## Tuning the band gap of ZrTi2Pb3O9 (Pm) by shear strain between [100] and [010]

We want to find the shear strain between [100] and [010] at which ZrTi2Pb3O9 (Pm) has a band gap of 2.457 eV, within 0.006 eV. The runs are done with r2SCAN, using VASP. The calculations are limited to a fixed set of settings, namely 0, +1.5, +3 and +4.5 %, and no values in between are available.

The first calculation is done at 0 %. It gives 2.444 eV. The first run used a setting at one end of the available range, and its value came out too low. Only settings on one side remain, so the next run uses +1.5 %. It gives 2.475 eV. So the search stops short. The results for 0 % and +1.5 %, which are adjacent settings, bracket the target of 2.457 eV, but neither is close enough. Of the two, 0 % comes nearer, at 2.444 eV. Drawing a straight line between them, the target would be reached at about +0.6 %.